The aim here is to find at which biaxial strain in the (0001) plane the volume per atom of MgZnSeS (P3m1) comes to 23.165 Å³, within 0.050 Å³. I answer this with PBEsol calculations in VASP. Calculations can be carried out only at the following settings: -1.2, 0, +1.2 and +2.4 %.

The first run, at −1.2 %, gave 22.217 Å³. The value obtained so far was too low. Since stretching a crystal usually gives it more volume, I chose 0 % as the next setting, which gave 22.539 Å³. A straight line through the last two runs reaches the target at about +2.3 %. The nearest available setting is +2.4 %, which gave 23.146 Å³. The result agrees with the target within the tolerance, and the search was complete after three runs.

All runs described above are collected below in the order in which they were made.

| strain (%) | volume per atom (Å³) |
|---|---|
| −1.2 | 22.217 |
| 0 | 22.539 |
| 2.4 | 23.146 |